Pressure and the volume per atom of Nb2W2Se7S (P3m1)

At which pressure does the volume per atom of Nb2W2Se7S (P3m1) reach 18.4 Å³, within 0.2 Å³? Calculations with PBE+D3(BJ) in the unnamed code answer this. We can compute results at 0, 2, 4 and 8 GPa, and at no other setting.

First, a run at 0 GPa. It gives 20.2 Å³. The current result is too high. Because pressure lowers the volume per atom, the search turned to 4 GPa, which gave 18.9 Å³. The step helped but was too small. Going on to 8 GPa gives 18.1 Å³. The search stops here with no match. The results for 4 GPa and 8 GPa enclose the target of 18.4 Å³, but neither is close enough. Of the two, 8 GPa is closer, with 18.1 Å³. A linear estimate puts the target at about 6.5 GPa.